We calculate the band gap of 11 crystals that contain aluminium one after the other with PBE0@PBE in GPAW, until a value lies within 0.10 eV of 1.77 eV. Crystal structures were taken from earlier PBEsol relaxations.

Known values of mean atomic mass for all candidates:

| candidate | mean atomic mass (u) |
|---|---|
| Al2GaSbAs2 (Imm2) | 65.9 |
| MgAl2Se2S2 (C2) | 42.9 |
| LaAlInN3 (P3m1) | 53.8 |
| Al3GaS6 (R3) | 34.3 |
| AlIn2AsP2 (Imm2) | 65.6 |
| TaAlO4 (Cmmm) | 45.3 |
| Al6As5P (Cm) | 47.3 |
| Al2BN3 (P-3m1) | 17.8 |
| Zn2Al3InO8 (R-3m) | 32.5 |
| InAlSb2 (I-42d) | 96.3 |
| AlGaO3 (C2/m) | 28.9 |

Among crystals that contain aluminium, a higher mean atomic mass has mostly gone with a smaller band gap in earlier results, and the search uses this as a guide. The first candidate is Zn2Al3InO8, with a band gap of 5.28 eV. Since the value is above the target, the next candidate has a higher mean atomic mass: InAlSb2 at 96.3 u, giving 1.82 eV. The search therefore ends: this is the crystal sought.